## Which of the crystals of space group P3m1 that contain carbon has the wanted Young's modulus

This search goes through 12 crystals of space group P3m1 that contain carbon to find a Young's modulus of 102.41 GPa, within 10.00 GPa. We calculate the Young's modulus with PBEsol in the unnamed plane-wave code for one crystal at a time.

Earlier calculations provide the following values of the formation energy for the candidates.

```json
[
  {"candidate": "WMoGeC", "formation energy (eV/atom)": 0.00},
  {"candidate": "Ta3VCN3", "formation energy (eV/atom)": -1.05},
  {"candidate": "ZrHfCN", "formation energy (eV/atom)": -1.30},
  {"candidate": "Ge3Sn2C", "formation energy (eV/atom)": 0.41},
  {"candidate": "HfVWC3", "formation energy (eV/atom)": -0.45},
  {"candidate": "AlWAsC", "formation energy (eV/atom)": 0.35},
  {"candidate": "Zr2VCN2", "formation energy (eV/atom)": -1.36},
  {"candidate": "ZrNbCN", "formation energy (eV/atom)": -1.16},
  {"candidate": "SiSnC2", "formation energy (eV/atom)": 0.40},
  {"candidate": "Ta3NbC2", "formation energy (eV/atom)": -0.64},
  {"candidate": "V3Ga2WC2", "formation energy (eV/atom)": -0.47},
  {"candidate": "AlWCN", "formation energy (eV/atom)": -0.25}
]
```

To choose among the candidates, the search uses what earlier results show for crystals of space group P3m1 that contain carbon, namely that a higher formation energy mostly comes with a lower Young's modulus.

A first calculation for ZrNbCN yields 404.46 GPa.

The result lies above the target. We therefore turn to AlWAsC, whose formation energy of 0.35 eV/atom is higher, and obtain 117.87 GPa.

Too high, so we pick a crystal with a higher formation energy, namely Ge3Sn2C at 0.41 eV/atom. It yields 95.87 GPa.

So the search ends here, with the crystal it looks for.